The aim of this experiment is to find the strain along [110] under uniaxial stress at which GeSn3C2 (I-4m2) has a transverse strain of -0.6 %, with a tolerance of 0.1 %. The runs use PBE+D3(BJ) in VASP 6.6.1. Calculations are available only at the following settings: -2, -1, +1 and +2 %.

The first run, at -1 %, gives 0.3 %. Because a crystal that is stretched in one direction usually shrinks across it, a result that is too high tells us which side to search next. The protocol takes +1 % and obtains -0.3 %. From the last two results a linear estimate of +2.0 % follows. The nearest available setting to this is +2 %, which gives -0.6 %. This value satisfies the tolerance, so the protocol stops at this point.

The following table gathers the runs described so far, listed in the sequence in which they were performed.

| strain (%) | transverse strain (%) |
|---|---|
| -1 | 0.3 |
| 1 | -0.3 |
| 2 | -0.6 |